Calculations with LDA in VASP 6.6.1 are used to find the biaxial strain in the (110) plane at which BaTe (rock salt) has a density of 5.49 g/cm³, within 0.01 g/cm³. The workflow accepts -2, -1, 0, +1 and +2 % as settings and no others.

At 0 %, the first run yields 5.42 g/cm³.

It is known that stretching a crystal usually lowers its density. As the value so far is too low, -2 % is the appropriate next setting. It yields 5.55 g/cm³.

Drawing a straight line through the last two results puts the target near -1.1 %. The next run uses -1 % and gives 5.48 g/cm³.

This value is close enough to the target, and the search stops here.